**Share of Te replaced by S as a control on the Debye temperature of PbTe (rock salt)**

I now ask what share of Te replaced by S brings the Debye temperature of PbTe (rock salt) to 230.6 K, allowing a tolerance of 2.0 K. To find out, I carried out a series of PBEsol calculations in Quantum ESPRESSO. Calculations are available only at the following settings: 0, 25, 50, 75 and 100 %.

I started the search at 50 %, where the value comes out as 201.8 K.

This is too low. Since one run does not tell me in which direction to move, I made a second run at 100 %, which gives 229.4 K.

The result falls within the tolerance, and two runs were enough to reach it.